Step by step: choosing the strain along [001] under uniaxial stress for a wanted transverse strain in W3Mo2Si10 (C2/m)

Using PET-OMAD-S in UPET, we will search for the strain along [001] under uniaxial stress at which the transverse strain of W3Mo2Si10 (C2/m) comes to 0.11 %, allowing a deviation of 0.02 %. Keep in mind that runs can only be done at the following settings: -1, -0.5, +0.5 and +1 %.

Our first try is at +0.5 %, and it gives −0.10 %. So far the value is too low. Since a crystal that is stretched in one direction usually shrinks across it, the next setting should lie on the side this points to, so we try −0.5 %. It gives 0.10 %. Here the result matches the target of 0.11 % within the tolerance, and the search ends.